Dependence of the transverse strain of InSe (P6_3/mmc) on strain along [11-20] under uniaxial stress

This section determines the strain along [11-20] under uniaxial stress for which the transverse strain of InSe (P6_3/mmc) is −0.27 % within 0.03 %. All runs use LDA in CP2K. Runs are available at -1, -0.5, +0.5 and +1 % and at no intermediate or further settings.

Starting at −1 %, the calculated value is 0.27 %. It is known that a crystal that is stretched in one direction usually shrinks across it. With the current value too high, this points to −0.5 % as the next setting. The run gave 0.14 %.

A straight line through the last two runs reaches the target at about +1.08 %. The nearest available setting is +1 %, which gives −0.27 %. The result is within the tolerance, which ends the search. In total, three runs were needed.